At which biaxial strain in the (001) plane does the density of AlCoRuSn (P4mm) reach 8.759 g/cm³, within 0.010 g/cm³? We answer this with CHGNet 0.3.0 calculations in the chgnet package. Only the settings -2, -1, 0, +1 and +2 % are available, so the search is limited to these values.

We start at 0 % and get 8.791 g/cm³.

So far the result is too high. We know that stretching a crystal usually lowers its density, so the next run uses +1 %. It gives 8.738 g/cm³.

We end the search without a match. The neighbouring settings 0 % and +1 % bracket the target of 8.759 g/cm³, yet both miss the tolerance. +1 % comes closest, giving 8.738 g/cm³, and a linear estimate puts the target at about +0.6 %.